My question here is simple: what biaxial strain in the (001) plane brings the density of NiSi3P4 (I-42m) to 3.15 g/cm³, give or take 0.01 g/cm³? To find out, I ran r2SCAN calculations in GPAW. Only the following settings could be computed: -1, 0, +1 and +2 %.

I started at 0 % and got 3.18 g/cm³.

So far the value was too high. It is well established that stretching a crystal usually lowers its density, so the next setting to try was +2 %, and it gave 3.11 g/cm³.

Fitting a straight line to the last two runs points to about +0.9 %. The nearest setting, +1 %, gives 3.15 g/cm³.

This is within the tolerance, so the search is over.